The question is at which pressure the mean nearest-neighbour distance of Sc3AlInN5 (R3m) comes to 2.204 Å to within 0.001 Å. It is answered by calculations with r2SCAN in VASP 6.6.1. Only the settings 0, 2, 4 and 6 GPa are available for the calculations.

At 0 GPa the first result is 2.210 Å. At this stage the result is too high, and pressure usually brings the atoms closer together. Setting 2 GPa is therefore run next. It gives 2.204 Å. With this result inside the tolerance, the search is concluded.